## Search among films with (111) faces that contain nickel for a target net spin moment per atom

PBE calculations in VASP 6.6.1 are run one candidate at a time to find which of 9 films with (111) faces that contain nickel has a net spin moment per atom of 1.200 μB, within 0.030 μB. Structures used here come from an earlier relaxation with PBEsol. The table below lists the density of states near the Fermi level of each candidate, taken from earlier calculations.

| candidate | film | DOS within 0.2 eV of the Fermi level (states/eV per atom) |
|---|---|---|
| MnNi3(111) | 8 Å, Ni at the surface | 1.1 |
| FeNi3(111) | 8 Å, Ni at the surface | 0.8 |
| Fe3Ni3Ge2(111) | 8 Å, Ni at the surface | 1.1 |
| Fe2Ni3Pt3(111) | 8 Å, Pt at the surface | 0.8 |
| V2Ni3Si4(111) | 9 Å, V at the surface | 0.6 |
| Mn2Ni3Pd3(111) | 8 Å, Pd at the surface | 1.1 |
| Fe2Co3Ni3(111) | 8 Å, Co at the surface | 1.0 |
| Fe2Ni3Pd3(111) | 8 Å, Pd at the surface | 0.8 |
| Mn2Co3Ni3(111) | 8 Å, Co at the surface | 1.2 |

The choice is guided by earlier results for films with (111) faces that contain nickel: those with a higher density of states near the Fermi level mostly have a larger net spin moment per atom.

MnNi3(111) is the first candidate. Its net spin moment per atom is 1.294 μB. Since the result is too high, Fe2Co3Ni3(111) is chosen for its lower density of states near the Fermi level (1.0 states/eV per atom). It gives 1.551 μB. The result for Fe2Co3Ni3(111) moved away from the target, against the rule of thumb, so density of states near the Fermi level is not all that counts. The search goes on. FeNi3(111) follows, as its density of states near the Fermi level of 0.8 states/eV per atom is lower and the last result was too high. The result is 1.190 μB. The search is complete, since this crystal's result is within the tolerance.